The task is to find the strain along [001] under uniaxial stress at which the Fermi velocity of CuSnO2 (P4mm) reaches 3.37 ×10⁵ m/s, within 0.01 ×10⁵ m/s. Calculations with WC in FLEUR answer it. The structures used here come from an earlier relaxation with PBE+D3(BJ). Only 0, +1.5, +3 and +4.5 % can be used. Other settings are not available for runs.

The first run is at 0 %. It gives 3.30 ×10⁵ m/s. No setting lies past the one used first. That first value was too low. The search can therefore move in one direction only. It moves to +3 %, which gives 3.34 ×10⁵ m/s.

The last two runs suggest, on a straight line, a setting of about +5.3 %. The nearest available one is +4.5 %. At +4.5 %, the value is 3.39 ×10⁵ m/s. No available setting reaches 3.37 ×10⁵ m/s within the tolerance. The target lies between the results of +3 % and +4.5 %, which are neighbours. Of these, +4.5 % is closer, at 3.39 ×10⁵ m/s. The line joining the two results meets the target at about +3.9 %.